We searched for the biaxial strain in the (001) plane at which ZnO (rock salt) had a volume per atom of 9.73 Å³, allowing a deviation of 0.01 Å³. All runs used r2SCAN+D3(BJ)-ATM in the unnamed code. We could only run calculations at -1, -0.5, 0, +0.5 and +1 %, so we limited the search to these settings.

Our first run was at 0 %. It gave 9.65 Å³. At this point the value was too low. We knew that stretching a crystal usually gives it more volume, so we chose +0.5 % as the next setting, on the side that this pointed to. It gave 9.69 Å³. The last two runs defined a straight line, which met the target at about +1.00 %. We chose +1 % as the nearest setting, and it gave 9.73 Å³. That result fell within the tolerance of the target, and we ended the search after three runs.